For 9 crystals of two elements, the elastic constant C33 is not yet known. The crystal that reaches 289.12 GPa, within 9.00 GPa, is located by calculating the candidates successively with PBEsol in Quantum ESPRESSO 7.5. Listed below is the volume per atom of each candidate, as found in earlier calculations.

| candidate | structure | volume per atom (Å³) |
|---|---|---|
| Al5Mo | P6_322 | 15.1 |
| GeS | R3m | 19.3 |
| ZnF2 | rutile | 11.6 |
| ZrB2 | P6/mmm | 10.1 |
| GeSe | R3m | 21.9 |
| Ti3Al | P6_3/mmc | 16.1 |
| TaAl3 | I4/mmm | 15.6 |
| Si7Sn | P-4m2 | 21.6 |
| CoBi | NiAs type | 18.1 |

Among crystals of two elements, a larger volume per atom has generally gone together with a lower elastic constant C33 in earlier results, and the search makes use of this.

Starting with ZrB2, one obtains an elastic constant C33 of 455.59 GPa.

Being too high, this result points to a crystal with a larger volume per atom. The choice falls on TaAl3 (15.6 Å³), which yields 291.61 GPa.

This crystal is the one sought, and the search concludes after two runs.